The mean nearest-neighbour distance of MoTeSe (single layer) should come to 2.6055 Å, within 0.0020 Å. I search over the biaxial strain in its plane, with Stillinger-Weber in LAMMPS 22 Jul 2025. My choice is limited to 0, +1.2, +2.4 and +3.6 %.

I start at 0 %. It gives 2.5914 Å.

The value so far is too low. Since stretching a crystal usually moves its atoms apart, I moved to +2.4 %, which gave 2.6218 Å.

The last two points, joined by a straight line, put the target near +1.1 %. Closest available: +1.2 %. It gives 2.6067 Å.

This is close enough to 2.6055 Å. The search ends after three runs.